At which biaxial strain in the (100) plane does the strain normal to the plane of Hf4TiC5 (Immm) come to 0.80 %, within 0.08 %? This question is answered here with MACE-MPA-0 calculations in MACE. Only the settings -1.6, -0.8, +0.8 and +1.6 % were available for the runs.

The search begins at +1.6 %, where the result is −0.83 %. Physics gives a clear hint here: a crystal that is stretched in a plane usually gets thinner across it. With the value too low, the next setting to try was +0.8 %, and it produced −0.42 %. From a linear estimate based on the last two runs, the target should be reached at about −1.58 %. Running at the nearest available setting, −1.6 %, gives 0.85 %. Since this result lies within the tolerance, the search was complete after three runs.